The task is to find the share of Mo replaced by W at which TaMo3CN3 (P3m1) has a lattice parameter c of 11.621 Å, to within 0.008 Å. The calculations use r2SCAN in the unnamed code. The data set covers the settings 0, 33.3, 66.7 and 100 % and no others.

At 0 %, the starting point, the result is 11.465 Å. Run one used an extreme setting and fell short of the target. With only one direction left to try, 66.7 % came next and gave 11.562 Å. The direction was right but the step too short. A run further on, at 100 %, gives 11.620 Å. This is close enough to 11.621 Å to stop, after three runs in total.